The goal is the share of Ga replaced by In that brings the lattice parameter c of Sc3Al3Ga5BN12 (P31m) to 10.619 Å, within 0.020 Å. We calculate with r2SCAN in VASP. The data set contains runs at 0, 40, 60, 80 and 100 % only.

The search begins at 100 %, which gives 10.724 Å.

A value that is too high at the outermost setting leaves only one direction open. The search therefore tries 60 % next and obtains 10.571 Å.

From a linear estimate through the last two points, the target lies near 73 %. We take 80 %, the nearest setting, and get 10.624 Å.

With this result inside the tolerance, the search is complete.